### Picking one of the films that contain aluminium by its electron affinity

The goal is an electron affinity of 1.275 eV, within 0.090 eV, among 16 films that contain aluminium. The candidates are calculated one by one with r2SCAN+rVV10 in the unnamed code. The table below collects the band gap for every candidate, taken from earlier calculations.

| candidate | crystal structure | film | band gap (eV) |
|---|---|---|---|
| Al2PN(11-20) | P3m1 | 10.5 Å | 1.4 |
| Al4GaP5(100) | Imm2 | 7.8 Å | 1.7 |
| AlGa3PN3(010) | Cm | 6.7 Å | 2.0 |
| ScAlN2(010) | Pna2_1 | 6.8 Å | 2.9 |
| Cs3AlF6(110) | Fm-3m | 9.8 Å | 5.7 |
| Al5As3P2(11-20) | R3m | 8.0 Å | 1.6 |
| Al4SbAs3(10-10) | – | 14 Å, Sb at the surface | 0.9 |
| AlWO4(110) | C2/m | 9.7 Å | 1.3 |
| AlInO3(10-10) | P6_3/mmc | 8.5 Å | 2.0 |
| AlAs(10-10) | – | 14 Å, As at the surface | 1.8 |
| AlP(10-10) | wurtzite | 16.7 Å | 2.1 |
| ScAl2InO6(010) | P2_1/c | 10.3 Å | 2.6 |
| Al4As3P(10-10) | – | 14 Å, P at the surface | 1.9 |
| Al3GaP2N2(11-20) | P3m1 | 3.5 Å | 3.0 |
| SrAlGaSe4(101) | P4/nbm | 9.6 Å | 2.4 |
| Al4As3N(10-10) | – | 14 Å, N at the surface | 1.4 |

For films that contain aluminium, earlier results suggest that the band gap and the electron affinity mostly move in opposite directions, so those with a larger band gap tend to have a smaller electron affinity. This guides the choice. For SrAlGaSe4(101), the first candidate, the calculation yields 3.572 eV. Because the result is too high, we choose Cs3AlF6(110) next, whose band gap of 5.7 eV is larger. Its value is 1.303 eV. This crystal meets the tolerance, and the search closes after two runs.